To locate the biaxial strain in the (001) plane giving a mean nearest-neighbour distance of 2.3476 Å (within 0.0004 Å) for InAg2IN2 (I-4m2), a series of PBEsol calculations was run in Quantum ESPRESSO 7.5. The grid of settings comprised 0, +0.5, +1 and +1.5 % only.

A first calculation was made at 0 % and gave 2.3452 Å. The value obtained so far was too low. Since stretching a crystal usually moves its atoms apart, the next run used +1 %, which gave 2.3506 Å. A linear estimate from the last two runs placed the target near +0.44 %, so the next run was made at +0.5 %, the closest available setting. It gave 2.3479 Å. The value was within the tolerance, and the search was complete after three runs.